Locating the biaxial strain in its plane at which BN (single layer) attains a required band gap

To identify the biaxial strain in its plane giving a band gap of 4.68 eV (tolerance 0.01 eV) for BN (single layer), we performed PW91 calculations in Quantum ESPRESSO at several settings. Runs are available at 0, +0.8, +1.6 and +2.4 % and at no other settings.

We began at +0.8 %, which yields 4.62 eV. The result is under the target. A second calculation at +1.6 %, performed to find out which direction to follow, gives 4.56 eV. From the last two runs, a linear estimate puts the target at approximately 0.00 %. At 0 %, the closest available setting, the value is 4.67 eV. This lies within the tolerance, and the search ends here.

For completeness, the calculations are collected in the following table in chronological order.

| strain (%) | band gap (eV) |
|---|---|
| 0.8 | 4.62 |
| 1.6 | 4.56 |
| 0 | 4.67 |